This section concerns the biaxial strain in the (001) plane needed for the band gap of LaScTa2O8 (Cm) to reach 3.35 eV, within a tolerance of 0.01 eV. I ran PBEsol calculations in the unnamed plane-wave code at successive settings. Calculations can be carried out only at the following settings: -1.5, -0.75, 0, +0.75 and +1.5 %.

The first run, at 0 %, gave 3.41 eV.

The result is too high, but one point cannot show the direction of change, so I added a run at +0.75 %. This gave 3.35 eV. The result agrees with the target within the tolerance, and the search was complete after two runs.